Target for this search: a density of 6.582 g/cm³ for Ba2Cd2BiAsF2 (P4mm), within 0.006 g/cm³, set by choosing the biaxial strain in the (001) plane. The runs are done with PBE in the unnamed plane-wave code. The available settings are -1, -0.5, 0, +0.5 and +1 %, and runs at settings in between are not possible.

The first run, at -0.5 %, gives 6.634 g/cm³. Our value at this stage is too high, and stretching a crystal usually lowers its density. The next setting is therefore 0 %, with a result of 6.606 g/cm³. A straight line through the last two runs reaches the target at about +0.43 %. The nearest available setting is +0.5 %, which gives 6.579 g/cm³. Being within the tolerance, this result concludes the search.

Listed here, in the order they were made, are all the runs covered in this report.

<table>
<tr><th>strain (%)</th><th>density (g/cm³)</th></tr>
<tr><td>-0.5</td><td>6.634</td></tr>
<tr><td>0</td><td>6.606</td></tr>
<tr><td>0.5</td><td>6.579</td></tr>
</table>